### Matching a target formation energy within crystals that contain barium

8 crystals that contain barium are candidates. Target formation energy: −2.54 eV/atom, within 0.07 eV/atom. Each is calculated in turn with HSE06 in the unnamed plane-wave code.

Each candidate already has a calculated mean nearest-neighbour distance, listed below.

```
candidate  structure  mean nearest-neighbour distance (Å)
Ba2YTaO6        C2/m                                 2.17
Ba2MgS3        P-3m1                                 2.96
BaNaNb2O6     P4/mmm                                 2.17
Ba6SiGeO2     P4/mmm                                 2.90
Ba2TaBiO6      Fm-3m                                 2.23
Ba3MoO6         C2/m                                 2.13
Ba3Lu2O6      I4/mmm                                 2.26
BaCa7Pb16         Pm                                 3.22
```

For crystals that contain barium, earlier results link a larger mean nearest-neighbour distance mostly to a higher formation energy, which guides the next choice. Run 1 is Ba6SiGeO2, with formation energy at −1.30 eV/atom. This is too high, so a crystal with a smaller mean nearest-neighbour distance is taken next: Ba2TaBiO6, whose mean nearest-neighbour distance is 2.23 Å. It gives −2.56 eV/atom. This is the crystal sought, found after two runs.